## Screening crystals that contain strontium for a given band gap

Which of 12 crystals that contain strontium has a band gap of 3.51 eV, within 0.20 eV? The band gap is calculated with PBE in GPAW, one candidate at a time. For each candidate, the formation energy is known from earlier work. The table collects these results.

```
candidate,structure,formation energy (eV/atom)
SrPdO2,P4/mmm,-1.5721
Cs2Sr2Br3Cl3,P-4m2,-2.2219
Sr2RuSnO6,C2/m,-1.9420
Sr2ZrTiO6,I4/m,-3.2014
SrMnFeBiO6,R3,-1.7099
SrHfZn2,P4/mmm,-0.0809
CsSrBr3,Pnma,-2.1334
Sr3Zr2HfO9,P4/mmm,-3.2711
BaSrZr2O6,I-42m,-3.2839
BaSrTiPbO6,Pmm2,-2.3561
SrCaFe4As4,Cmmm,-0.5024
Sr2NbSbO6,P4/mmm,-2.3467
```

Earlier results for crystals that contain strontium show that those with a higher formation energy mostly have a smaller band gap. This guides the choice of candidate.

First comes SrMnFeBiO6. Its result is 0.20 eV. The result is too low. We turn to a lower formation energy and choose Sr3Zr2HfO9 (−3.2711 eV/atom). It yields 3.39 eV. The crystal matches the target within the tolerance. The search ends.